# The biaxial strain in its plane at which BiSbTe2S (single layer) has the wanted band gap

Which biaxial strain in its plane puts the band gap of BiSbTe2S (single layer) at 0.498 eV, within 0.020 eV? Calculations with PBEsol in VASP settle it. Runs are only available at 0, +1.5, +3 and +4.5 %.

First run at 0 %, result 0.758 eV.

The value from the first run, at the edge of the available settings, is too high. That leaves one direction only, and +1.5 % gives 0.651 eV.

Drawing a straight line through the last two results gives about +3.6 %. At +3 %, the closest setting, the result is 0.498 eV.

This is within the tolerance, and the search is done.